### Finding the shear strain between [100] and [010] that gives Sc2Zn2CdPt (Amm2) a target mean nearest-neighbour distance

The aim is to find the shear strain between [100] and [010] at which Sc2Zn2CdPt (Amm2) has a mean nearest-neighbour distance of 2.6832 Å, to within 0.0005 Å. Calculations use PET-OMAD-S in UPET 0.3.1. The choice of setting is limited to 0, +1.2, +2.4 and +3.6 %.

The first run, at 0 %, gives 2.6904 Å. The first run used a setting at one end of the range. Its result was too high. Only settings on one side remain, so the next run uses +2.4 %. It gives 2.6835 Å. The target is met within the tolerance, and the search is complete.